At which share of Se replaced by Te does the lattice parameter c of W3MoSe4S4 (Pm) come to 13.39 Å, within 0.04 Å? Calculations with r2SCAN+D3(BJ) in VASP 6.6.1 answer the question. For this question, the data set offers runs at 0, 25, 50, 75 and 100 % and nowhere else.

A first run at 100 % returns 13.47 Å. A value that is too high at the outermost setting leaves only one direction open. The search therefore tries 50 % next and obtains 13.15 Å. With the target between the values at 50 % and 100 %, we try 75 % next. It gives 13.37 Å. The target, 13.39 Å, is reached within the tolerance, and the search stops.

The table below lists every run described above, in the order we made them.

| share replaced (%) | c (Å) |
|---|---|
| 100 | 13.47 |
| 50 | 13.15 |
| 75 | 13.37 |